We have 10 crystals that contain potassium and want one whose bulk modulus is 28.5 GPa, give or take 0.6 GPa. The bulk modulus is calculated with Quantum ESPRESSO at the PBEsol level, one crystal at a time.

Here is the mean nearest-neighbour distance of each candidate, as found in earlier calculations.

| candidate | mean nearest-neighbour distance (Å) |
|---|---|
| KLiTe (P4/nmm) | 3.051 |
| K3La2YTe6 (C2/m) | 3.200 |
| K4H3Cl (Pm-3m) | 2.934 |
| RbKCl2 (P4/mmm) | 3.198 |
| Cs5KTe2H2 (I4/mmm) | 3.042 |
| Rb2KTaO8 (I-42m) | 1.854 |
| KMnF3 (cubic perovskite) | 2.252 |
| K4HF3 (Pm-3m) | 2.668 |
| RbK2AuO (P4/mmm) | 2.834 |
| K8SeS3 (Pm-3m) | 3.186 |

Among crystals that contain potassium, a larger mean nearest-neighbour distance has mostly gone with a lower bulk modulus in earlier results, and this helps us decide what to try next.

We begin with K4H3Cl, which gives a bulk modulus of 16.8 GPa. We are below the target, so we go to K4HF3, whose mean nearest-neighbour distance is smaller at 2.668 Å. This gives 28.9 GPa. This lies within the tolerance, so we have found our crystal after two runs.